Here's the question: at which biaxial strain in the (0001) plane does the strain normal to the plane of LiTi2BiO6 (R3) reach -0.5 %, to within 0.1 %? We answer it with SevenNet-0 calculations in SevenNet. Here the choice is fixed in advance: a run is possible at -2, -1, +1 and +2 % and at no other setting.

At -2 %, the first calculation comes out at 1.2 %.
So far the result is too high. We know that a crystal that is stretched in a plane usually gets thinner across it. That points us to -1 %, which comes out at 0.6 %.
Put a straight line through the last two results and it crosses the target around +0.8 %. The closest setting on offer is +1 %, which gives -0.5 %.
That is within the tolerance, so we stop.